Goal: a mean nearest-neighbour distance of 2.4422 Å for Co2Ni2Pd (R-3m), within 0.0030 Å, by choosing the pressure. Method: PBEsol, run in Quantum ESPRESSO. Runs are available only at 0, 5, 10 and 20 GPa.

The search starts at 0 GPa, which gives 2.4489 Å. At this point the value is too high. A known fact helps here: pressure usually brings the atoms closer together. It points the search toward 10 GPa. The value for 10 GPa is 2.4171 Å. The results at 0 GPa and 10 GPa bracket the target. We try 5 GPa, which lies between them. The result is 2.4321 Å. 0 GPa and 5 GPa are neighbouring settings. The target of 2.4422 Å lies between their results. Neither result is within the tolerance. The closest run is 0 GPa, at 2.4489 Å. A straight line between the two results reaches the target at about 2.0 GPa.